Among 10 crystals that contain silicon, I look for a volume per atom of 17.1 Å³ within 0.7 Å³. Each candidate is calculated in turn with PBE in VASP.

The following table lists the mean atomic mass of all candidates, which is known beforehand.

| candidate | structure | mean atomic mass (u) |
|---|---|---|
| Si7N | P6_3mc | 26.3 |
| LiSi2 | P6_3/mmc | 21.0 |
| CaSi3N2 | P6/mmm | 25.4 |
| NbSiO4 | Amm2 | 30.8 |
| Si2BiTe2 | I4/mmm | 104.1 |
| Si2Bi2S | P-6m2 | 101.2 |
| Si4S | C2/m | 28.9 |
| Ca5Si2S2 | P-3m1 | 35.6 |
| MgSi4N2 | Imm2 | 23.5 |
| Al3Si2N3 | R-3m | 22.4 |

Among crystals that contain silicon, a higher mean atomic mass has mostly gone with a larger volume per atom in earlier results, and I rely on this to choose among the candidates.

A first calculation for Al3Si2N3 yields 12.3 Å³.

The value lies below the target, so I select Ca5Si2S2, with a higher mean atomic mass of 35.6 u. I find 23.3 Å³.

From a linear estimate based on the last two results, I expect the target near a mean atomic mass of 28.2 u. The nearest remaining candidate is Si4S, at 28.9 u, which yields 17.1 Å³.

This crystal is the one sought, as its value is close enough to 17.1 Å³ to meet the tolerance.